The question here is which of 14 crystals that contain indium has an effective hole mass of 0.564 mₑ, within 0.050 mₑ. We calculate the effective hole mass for one candidate at a time with PBE in CP2K 2026.2. The crystal structures had been relaxed with PBEsol before these calculations. For each candidate, the minimum direct gap is already known from earlier calculations:

```
candidate      structure  minimum direct gap (eV)
AlInO3               R3c                      2.5
Al7InN8             P3m1                      1.5
Al2Ga5InN8         I-4m2                      1.8
AlGaIn2Se6            Cm                      1.2
Sc3InN4             C2/m                      1.4
Sc2AlInN4           R-3m                      2.1
GaIn2P3               Cm                      0.8
Al3InCd2Se8           C2                      1.7
Y2ScInN4              Cm                      1.4
Ga3InP4              R3m                      1.1
ScAl4InN6             Cm                      2.7
Y3ScGa4In4N12       P3m1                      1.4
GaIn6P7              R3m                      0.5
InAlSb2               Cm                      0.5
```

For crystals that contain indium, earlier results suggest that the minimum direct gap and the effective hole mass tend to rise together: a larger minimum direct gap mostly means a larger effective hole mass. That guides which candidate to try.

Our first calculation is for Y3ScGa4In4N12. The result is 0.690 mₑ. Too high, so the next candidate should have a smaller minimum direct gap. We take Ga3InP4 (1.1 eV) and get 0.227 mₑ. That is too low, so we pick a crystal with a larger minimum direct gap next: AlGaIn2Se6, whose minimum direct gap is 1.2 eV. It gives 0.575 mₑ. This is close enough to the target of 0.564 mₑ, so the search ends with this crystal after three runs.